We want a crystal with a Young's modulus of 56 GPa, give or take 6 GPa, from a set of 11 crystals that contain indium. Each candidate gets its own PET-OMAD-S calculation in UPET 0.3.1.

We have the formation energy for all candidates from earlier calculations. They are listed here.

| candidate | formation energy (eV/atom) |
|---|---|
| YIn5N6 (P2/m) | −0.1906 |
| Ga2In3Sb4As (R3m) | −0.1029 |
| GaIn3Sb3As (Pmm2) | −0.1033 |
| GaInS3 (R32) | −0.5517 |
| AlIn4SbAs4 (I-4) | −0.2059 |
| VInHg2As4 (I-4) | 0.0916 |
| MgAlIn3CdS8 (R3m) | −0.8287 |
| Al2InN3 (P3m1) | −0.8922 |
| ScGa4InN6 (Cm) | −0.6629 |
| AlIn4As5 (R3m) | −0.2288 |
| Al3In3P2N4 (P3m1) | −0.3589 |

Earlier results for crystals that contain indium show that those with a higher formation energy mostly have a lower Young's modulus. We use this to choose the next candidate. First up is VInHg2As4, with a Young's modulus of 31 GPa. The last result sits below the target. Next comes Ga2In3Sb4As, with its lower formation energy of −0.1029 eV/atom, and it gives 57 GPa. That matches 56 GPa within the tolerance, so this is our crystal.